**Dependence of the density of InN (rock salt) on pressure**

The pressure required for InN (rock salt) to have a density of 8.8 g/cm³, within a tolerance of 0.1 g/cm³, is found through a series of PBE+rVV10L calculations in VASP. Calculations are available only at the settings 0, 3, 6 and 12 GPa.

Starting at 6 GPa, the calculation returns 8.6 g/cm³. Physical reasoning fixes the next step. The present value is too low, and pressure raises the density, so the search continues with 12 GPa, giving 8.8 g/cm³. The result therefore matches the target of 8.8 g/cm³ within the tolerance, and no further runs are needed.